We are looking for a crystal among 13 films that contain gallium with a band gap of 1.339 eV, give or take 0.090 eV. Each candidate is calculated in turn with PBEsol in Quantum ESPRESSO 7.5.

For each candidate, the mean nearest-neighbour distance is already known from earlier calculations:

| candidate | crystal structure | film | mean nearest-neighbour distance (Å) |
|---|---|---|---|
| AlGaB2N4(11-20) | P3m1 | 7.2 Å | 1.598 |
| AlGa4As5(11-20) | R3m | 4.0 Å | 2.396 |
| Ga3AsP2(100) | I-4m2 | 5.8 Å | 2.363 |
| GaP(110) | zinc blende | 13.5 Å | 2.339 |
| AlGa5N6(10-10) | P31m | 4.8 Å | 1.862 |
| Ga4InP5(11-20) | R3m | 5.9 Å | 2.356 |
| Ga3InO6(100) | – | 12 Å, In at the surface | 1.881 |
| GaIn(001) | – | 9 Å, Ga at the surface | 2.976 |
| GaTlAsP(11-20) | P3m1 | 4.1 Å | 2.394 |
| GaAlN2(110) | P4/mmm | 10.3 Å | 2.048 |
| GaInSbN(11-20) | R3m | 5.8 Å | 2.134 |
| ScGaN2(100) | Pmn2_1 | 5.0 Å | 1.924 |
| AlGaInN3(001) | P2_1 | 4.9 Å | 1.869 |

For films that contain gallium, earlier results suggest that the mean nearest-neighbour distance and the band gap tend to move in opposite directions: a larger mean nearest-neighbour distance mostly means a smaller band gap. That guides which candidate to try.

We start with GaIn(001), which gives 0.000 eV. Too low, so the next candidate should have a smaller mean nearest-neighbour distance. We take Ga3AsP2(100) (2.363 Å) and get 0.176 eV. That is too low, so we pick a crystal with a smaller mean nearest-neighbour distance next: AlGa5N6(10-10), whose mean nearest-neighbour distance is 1.862 Å. It gives 1.426 eV. This crystal meets the target of 1.339 eV within the tolerance, and the search ends.